The aim is to find the pressure at which the density of GaIn2As2N (P3m1) equals 5.74 g/cm³ to within 0.03 g/cm³. I use PBE calculations carried out with VASP. I could only run calculations at 0, 1.5, 3, 4.5 and 6 GPa, so the answer is restricted to these settings.

I begin at 0 GPa, where I find 5.47 g/cm³. At this point my result was too low. It is known that pressure raises the density, so the next setting I chose was 1.5 GPa, and it yielded 5.62 g/cm³. Following a straight line through the last two runs, the target should lie near 2.7 GPa. The nearest available setting, 3 GPa, gives 5.75 g/cm³. This is close enough to 5.74 g/cm³ to meet the tolerance, and I stopped there.